**Finding the biaxial strain in the (0001) plane that gives ZnS (P6_3mc) the wanted minimum direct gap**

We looked for the biaxial strain in the (0001) plane at which the minimum direct gap of ZnS (P6_3mc) comes to 2.62 eV, give or take 0.02 eV. All runs were done with r2SCAN in GPAW. We only have calculations at -1.5, 0, +1.5 and +3 %, so those are the settings to choose from.

The search begins at 0 %, with a result of 2.75 eV.
That is too high, and one run doesn't show which way to go, so a second run follows at +1.5 %. It gives 2.62 eV.
That is within the tolerance, so the search stops here.